This section records a search for the pressure that brings the mean nearest-neighbour distance of SiC2N4 (Pn-3m) to 1.259 Å, with a tolerance of 0.001 Å. All runs use HSE06 in VASP 6.6.1. Calculations are available only at the following settings: 0, 1, 2, 3 and 4 GPa.

The first setting tried is 0 GPa, and the value there is 1.267 Å.
The next run uses 1 GPa and gives 1.264 Å. This choice follows from the value so far being too high, since pressure usually brings the atoms closer together.
A straight line through the last two runs reaches the target at about 2.7 GPa. The nearest available setting is 3 GPa, which gives 1.259 Å.
This value is acceptable, being within the tolerance, and the search concludes with three runs in all.